Screening crystals of two elements for a target minimum direct gap

This search covers 8 crystals of two elements. The target minimum direct gap is 1.7 eV, within 0.1 eV. Candidates are calculated one after the other with PBEsol in FLEUR. Before these calculations, the structures had been relaxed with r2SCAN+D3(BJ).

Each candidate's mean atomic mass is already available:

\begin{tabular}{lrr}
\hline
candidate & structure & mean atomic mass (u) \\
\hline
GaTe & P6\_3/mmc & 98.66 \\
ZrS2 & R-3m & 51.78 \\
Bi2Se3 & R-3m & 130.97 \\
GaS & P6\_3/mmc & 50.89 \\
InS & P6\_3/mmc & 73.44 \\
GaSe & P6\_3/mmc & 74.35 \\
SnF4 & I4/mmm & 38.94 \\
GaS & P-6m2 & 50.89 \\
\hline
\end{tabular}

Earlier data on crystals of two elements: mean atomic mass and minimum direct gap mostly move in opposite directions. So a higher mean atomic mass points to a smaller minimum direct gap. This guides the selection. Start with GaSe. The run gives 0.9 eV. The result is too low. Next is a crystal with a lower mean atomic mass: GaS (P6_3/mmc), with 50.89 u. It gives 1.7 eV. The result is within the tolerance. This crystal is the answer. The search took two runs.